The task is to find the share of S replaced by Se that brings the bulk modulus of Mg3ZnS4 (Pm-3m) to 79 GPa, within 1 GPa, using PBEsol in VASP. Before guessing, remember that the setting can only be 0, 25, 50, 75 and 100 %, because those are the runs we are able to do.

The first run, at 100 %, gives 69 GPa. Because the first run used an extreme setting and undershot, every remaining candidate lies on the same side. Next up is 50 %, and it comes out at 76 GPa.

A linear estimate from the last two runs points to about 29 %. Taking the nearest available setting, 25 %, we get 79 GPa. And that does it. At 25 % the value is 79 GPa, close enough to 79 GPa, and it took three runs.